Selection of a crystal from crystals that contain tellurium for a set band gap

The aim was to find which of 11 crystals that contain tellurium had a band gap of 2.6 eV, within 0.1 eV. The band gap was calculated with HSE06 in VASP 6.6.1 for one candidate at a time. The crystal structures had been relaxed beforehand with PBEsol. Values of the mean atomic mass, already known for every candidate, are given in the table below.

| candidate | mean atomic mass (u) |
|---|---|
| NaAuTe (P6_3/mmc) | 115.9 |
| Sc2Ge2Te3Se2 (Cm) | 86.2 |
| Cd5HgTe5Se (Cm) | 123.3 |
| Mg2Hg2Te3S (Pmm2) | 108.1 |
| BeTe (zinc blende) | 68.3 |
| Cd6Te5Se (P-3m1) | 116.0 |
| Zn4Te3S (P-43m) | 84.5 |
| MgNi2Te3 (P6_322) | 87.4 |
| BiSbTe3 (C2/m) | 142.7 |
| Mg4TeSeS2 (Pm) | 46.0 |
| ScTlTe2 (P4/mmm) | 126.1 |

Earlier results for crystals that contain tellurium showed that those with a higher mean atomic mass mostly had a smaller band gap, and this guided the choice of candidates.

Starting with Mg2Hg2Te3S, the calculation gave 1.2 eV. The value lay below the target, so the search moved to a lower mean atomic mass. For BeTe, with 68.3 u, the calculation gave 2.6 eV. The value agreed with the target of 2.6 eV, so this crystal was taken as the one sought.